At which pressure does the density of Cu2AgSn (R3m) come to 9.89 g/cm³, within 0.03 g/cm³? Calculations with r2SCAN, run in VASP 6.6.1, are used to settle this. No runs can be made between the listed settings, which are 0, 2, 4 and 8 GPa.

The first run, at 0 GPa, gives 9.29 g/cm³.

The latest result is too low. The next setting is taken from the side indicated by the fact that pressure raises the density, so the search proceeds to 4 GPa, where the value is 9.61 g/cm³.

Drawing a straight line through the two most recent results puts the target near 7.5 GPa, so the next run uses the closest available setting, 8 GPa, and obtains 9.89 g/cm³.

The result is within the tolerance, so the workflow accepts it and stops the search.

Each run mentioned above appears in the table below, listed in the order of execution.

| pressure (GPa) | density (g/cm³) |
|---|---|
| 0 | 9.29 |
| 4 | 9.61 |
| 8 | 9.89 |